The target is a minimum direct gap of 3.7 eV, within 0.1 eV. The candidates are 10 crystals that contain nitrogen. Each is calculated in turn with GLLB-SC in GPAW. The structures used here come from a relaxation with PBE.

Below, each candidate appears with its known mean atomic mass.

```
candidate,structure,mean atomic mass (u)
ZrZn4Si2GeN8,P1,37.1
MgGeN2,Pna2_1,31.2
Ga3AlN4,Pc,36.5
ScNbN2O,Cmmm,36.4
GaAlN2,Cm,31.2
BaNa2MgPNO8,P3,27.2
Zr3Si3N8,Pm,33.6
Y4N3F3,P2/m,45.5
GaN,wurtzite,41.9
Al2GaInN4,Cm,36.8
```

The choice rests on earlier results for crystals that contain nitrogen. There, a higher mean atomic mass mostly comes with a smaller minimum direct gap.

The first candidate is GaN. Its minimum direct gap comes out as 2.9 eV. This is too low. So a crystal with a lower mean atomic mass comes next. That is Al2GaInN4, with a mean atomic mass of 36.8 u. It gives 2.8 eV. Al2GaInN4 did not behave as expected. Its value moved away from the target. The mean atomic mass alone does not decide the result. We continue. Since the value is below the target, the next choice is Zr3Si3N8, whose mean atomic mass is lower at 33.6 u. The result is 3.8 eV. This crystal is the one we were looking for. The search ends.